# On the share of Al replaced by Ga at which Al2PBr (single layer) attains a set formation energy

At which share of Al replaced by Ga does the formation energy of Al2PBr (single layer) come to -0.485 eV/atom, within 0.002 eV/atom? Calculations with PBEsol, run in VASP, are used to answer this. The available settings are limited to 0, 25, 50, 75 and 100 %.

At 100 %, the first result is -0.355 eV/atom. The result from the first run, made at one end of the settings, is too high. The search is thus confined to one side, and 75 % follows. The value obtained is -0.378 eV/atom. The direction was right, the step too short. The next run, at 50 %, gives -0.406 eV/atom. The step went the right way and fell short, so 0 % is tried next. It gives -0.490 eV/atom. Since the target falls between the results at 0 % and 50 %, a setting between them, 25 %, is tried. It gives -0.478 eV/atom. The results of 0 % and 25 %, two neighbouring settings, lie on either side of -0.485 eV/atom. Neither is within the tolerance, so no setting is found. The nearer result is that of 0 %, -0.490 eV/atom. Interpolating linearly gives an estimate of about 10 %.